Task: set the biaxial strain in the (110) plane so that the volume per atom of BP (zinc blende) is 12.5 Å³, within 0.1 Å³. Method: GFN1-xTB. Program: tblite. Runs are possible only at -2.4, -1.2, 0, +1.2 and +2.4 %.

Start at 0 %. The run gives 12.0 Å³.

The value is too low. We know that stretching a crystal usually gives it more volume. So we move to +2.4 %. The result is 12.5 Å³. This is close enough. The search stops.